Finding the pressure that gives LaYAl2O6 (P4/mmm) its wanted lattice parameter a

For LaYAl2O6 (P4/mmm), we search for the pressure that brings the lattice parameter a to 3.7330 Å, within 0.0010 Å. Each run uses r2SCAN in GPAW. The available runs use 0, 1.5, 3 and 4.5 GPa, and nothing lies in between.

Starting at 0 GPa, we find 3.7419 Å. The current result is too high. Since pressure usually shortens the lattice parameters, the next run moves to 3 GPa, which gives 3.7251 Å.

A linear estimate from the last two runs puts the target near 1.6 GPa. We run the nearest available setting, 1.5 GPa, and obtain 3.7334 Å. That is close enough to the target of 3.7330 Å, and the search ends here.

The table lists each of these runs in turn, from first to last.

```
pressure (GPa)   a (Å)
0               3.7419
3               3.7251
1.5             3.7334
```